For AlRu (CsCl type), we look for the share of Al replaced by Ti that brings the density to 8.368 g/cm³, within 0.030 g/cm³. The runs are done with MACE-MPA-0 in MACE. Runs can only be done at 0, 25, 50, 75 and 100 %. Nothing in between is available.

At 100 %, the first calculation yields 8.491 g/cm³. With the first run at an extreme setting giving too high a value, there was only one way to go, and 50 % was run next, giving 8.153 g/cm³.

From a linear estimate through the last two points, the target lies near 82 %. The closest available setting, 75 %, yields 8.350 g/cm³. This lies within the tolerance, and the search ends.